**Crystals of four elements: search by density**

Which of the 11 crystals of four elements has a density of 3.16 g/cm³, to within 0.10 g/cm³? Calculations with PBE+D3(BJ) in VASP 6.6.1 answer this, taking one candidate at a time.

The mean atomic mass of each candidate, known beforehand, is given in the table.

| candidate | structure | mean atomic mass (u) |
|---|---|---|
| Mo4TeSe5S2 | P3m1 | 80.9 |
| NbReMo2S8 | Pm | 60.6 |
| VPtSn2S8 | P2 | 61.7 |
| ReSnSe2S2 | P3m1 | 87.8 |
| ZnCdNCl | P3m1 | 56.8 |
| PtSn2SeS5 | Cm | 74.6 |
| Ca6As3Br2Cl | P31m | 55.0 |
| ZrPb3Se4S4 | P3m1 | 96.4 |
| YAl2BN4 | Amm2 | 26.2 |
| Al3Ga3Sb2N4 | Amm2 | 49.1 |
| HfSnTe2Se2 | Pm | 118.4 |

Among crystals of four elements, a higher mean atomic mass has in earlier results mostly gone with a higher density. The choice of candidates follows this rule.

Starting with PtSn2SeS5, the calculated density is 5.78 g/cm³.

Since the value lies above the target, YAl2BN4 is chosen for its lower mean atomic mass of 26.2 u. It yields 3.19 g/cm³.

The tolerance is met, and this crystal is the one looked for. The search took two runs.